The question is which of 13 crystals that contain magnesium has a formation energy of -0.603 eV/atom, within 0.090 eV/atom. We calculate the formation energy with PBEsol in GPAW 26.7.0, one candidate at a time.

We can start from what earlier calculations tell us, namely the mean nearest-neighbour distance of each candidate:

```
candidate    structure  mean nearest-neighbour distance (Å)
LuMg6Sc          P-6m2                                3.151
Ca2MgCd3Sb4         Cm                                2.915
MgZnMo2O8           P2                                1.850
Mg2ZnO3          P-6m2                                2.012
MgScHC          P4/mmm                                2.153
MgZn2SeS2         P3m1                                2.354
MgHgTe2            R3m                                2.796
Mg3SeS2          I-4m2                                2.472
MgZn5Te3Se3       P3m1                                2.501
Y2MgSe4         spinel                                2.659
MgHgSbBr           R3m                                2.657
MgTl         CsCl type                                3.122
MgF2            rutile                                1.991
```

Among crystals that contain magnesium, a larger mean nearest-neighbour distance has mostly gone with a higher formation energy in earlier results, so we can use the mean nearest-neighbour distance as a guide.

For the first run we take MgF2 and get -3.525 eV/atom. Too low. We go to a larger mean nearest-neighbour distance and take LuMg6Sc, whose mean nearest-neighbour distance is 3.151 Å. That gives -0.021 eV/atom. The linear estimate says a mean nearest-neighbour distance of about 2.958 Å. The best match left is Ca2MgCd3Sb4, with 2.915 Å, and it comes out at -0.526 eV/atom. Since the result is within the tolerance of the target value, this is the crystal we wanted.